For ZnHgSeS (R3m), the volume per atom is to be brought to 25.049 Å³, within 0.020 Å³, by varying the strain along [0001] under uniaxial stress. Calculations with PBE in Quantum ESPRESSO supply the values. Runs can be performed at -3.6, -2.4, -1.2 and 0 % and at no other settings.

At 0 %, the starting point, the result is 25.109 Å³. So far the result is too high. It is known that stretching a crystal usually gives it more volume. The search therefore moves to −1.2 %, which gives 25.009 Å³. The target of 25.049 Å³ falls between the results of the neighbouring settings −1.2 % and 0 %. Both results lie outside the tolerance, so no setting is found. Of the two, −1.2 % comes closest, with 25.009 Å³. Interpolating linearly gives about −0.7 %.